We look for the isotropic strain at which AlAs (wurtzite) has a width of the top valence band of 2.59 eV (to within 0.02 eV), using PBEsol in the unnamed plane-wave code. Runs can be performed at -2.24, -1.5, -0.77, 0 and +3.41 %, but not at any intermediate setting.

A first run at 0 % gives 2.53 eV.

This is too low, and one run does not show which way to go, so we try +3.41 %, which gives 2.25 eV.

A straight line through the last two runs reaches the target at about −0.73 %. The nearest available setting, −0.77 %, gives 2.59 eV.

This matches the target of 2.59 eV within the tolerance, so the search ends.